Calculations with LDA in GPAW are used to determine the biaxial strain in the (0001) plane at which BeCdSeS (P3m1) has a band gap of 0.683 eV, within 0.010 eV. The calculations start from structures previously relaxed with PBEsol. Runs can be carried out at -2.25, -1.5, -0.75 and 0 %, and at no other settings.

For the first run, at 0 %, the value obtained is 0.865 eV. Because the opening run at the extreme end of the range already produced a value above the target, the search could move in one direction only. At -0.75 % the result was 0.778 eV. A linear estimate based on the last two results gives about -1.57 %. At -1.5 %, the nearest available setting, the value is 0.681 eV. In total three runs were needed, as this result falls within the tolerance.